**Setting the Fermi velocity of AlCuPtRh (F-43m) through the pressure**

Using PBEsol in VASP, I looked for the pressure that brings the Fermi velocity of AlCuPtRh (F-43m) to 3.97 ×10⁵ m/s, to within 0.01 ×10⁵ m/s. Keep in mind that we can run it at 0, 3, 6 and 9 GPa, and at no other setting.

The first setting tried was 0 GPa, and it gave 3.95 ×10⁵ m/s.

The first run was at one end of the available settings, and its result came out too low. That leaves only the settings on one side, so the next run used 3 GPa, which gives 3.98 ×10⁵ m/s. This result is close enough to 3.97 ×10⁵ m/s, so no further runs are needed. The search took two runs in total.